### Finding the biaxial strain in the (111) plane that gives Ge (diamond) the wanted band gap

At what biaxial strain in the (111) plane does the band gap of Ge (diamond) come to 0.32 eV (within 0.02 eV)? To find out, we ran r2SCAN calculations in GPAW 26.7.0. Runs can only be done at the following settings: -0.75, 0, +0.75 and +1.5 %.

The first result, at +0.75 %, is 0.15 eV. The value is too low, but one run does not show the direction. We try -0.75 % next and get 0.40 eV. The last two runs, joined by a straight line, point to about -0.27 %. So we take 0 %, the closest available setting, which gives 0.33 eV. With that, the result is inside the tolerance and no further runs are needed.